For NiPtSi2 (Pmc2_1), we want to find the biaxial strain in the (001) plane at which the density comes to 9.496 g/cm³, within 0.010 g/cm³. We answer this with calculations using PBE in the unnamed plane-wave code. Before we look for an answer, keep in mind that calculations can only be run at a fixed set of settings, namely -2.25, -1.5, -0.75 and 0 %.

We begin at 0 %. This first run gives 9.344 g/cm³. The value so far is too low. We know that stretching a crystal usually lowers its density, so the next setting should lie on the side this points to. We try -1.5 %, which gives 9.502 g/cm³. Because this is within the tolerance, the search is finished after two runs. Interpolating between our results, we find that the value would be exactly 9.496 g/cm³ at about -1.443 %.